Goal: find among 12 films with (11-20) faces a crystal whose ionisation energy is 6.2 eV, within 0.1 eV. Each candidate was calculated separately with HSE06 in VASP 6.6.1. All calculations started from structures that had been relaxed with PBE.

Earlier calculations had given the band gap for every candidate, as shown in the following table.

```
candidate	crystal structure	film	band gap (eV)
SiGe3(11-20)	P3m1	8.0 Å, H-capped	2.056
ZnCdO2(11-20)	R3m	6.9 Å	2.196
HgCdTe2(11-20)	R3m	7.1 Å	1.661
Hg2TeSe(11-20)	P3m1	6.9 Å	1.633
Pb3TeSeS(11-20)	P3m1	8.9 Å	1.752
LiInTe2(11-20)	P3m1	9.2 Å	1.833
CdHgTeS(11-20)	P3m1	8.9 Å	1.792
SiGeSn2(11-20)	R3m	8.7 Å, H-capped	1.515
Mg2ZnCdO4(11-20)	R3m	6.2 Å	2.500
CuAgCl2(11-20)	P3m1	5.9 Å	3.143
MgCdS2(11-20)	P3m1	8.2 Å	3.502
Mg5Se2S3(11-20)	R3m	8.2 Å	3.975
```

Earlier results for films with (11-20) faces showed that those with a larger band gap mostly have a higher ionisation energy. This guided the choice of candidates.

1. We started with SiGeSn2(11-20), which gave 5.0 eV.
2. Since the result was too low, we chose CuAgCl2(11-20), with a larger band gap (3.143 eV). Its result was 6.8 eV.
3. Following a straight line through the last two points, we aimed for a band gap of about 2.600 eV. The nearest remaining crystal, Mg2ZnCdO4(11-20) at 2.500 eV, gave 6.2 eV.

This was the crystal we were looking for, so the search ended after three runs.